### Search over biaxial strain in the (0001) plane for a chosen strain normal to the plane of ZrHfTiTe6 (P3m1)

The task is to find the biaxial strain in the (0001) plane at which ZrHfTiTe6 (P3m1) has a strain normal to the plane of 0.4 %, to within 0.1 %. I use PBE+D3(BJ) in VASP for the runs. Runs are possible at -1.5, -0.75, +0.75 and +1.5 %, and at no settings outside this list.

At −1.5 %, the first calculation yields 0.9 %. So far the result has been too high. A crystal that is stretched in a plane usually gets thinner across it, which is why I chose +0.75 % for the next run. The result was −0.4 %. From the last two runs, a linear estimate gives roughly −0.63 %. I use −0.75 %, as close as the settings allow, and get 0.4 %. The value is within the tolerance, which completes the search in three runs.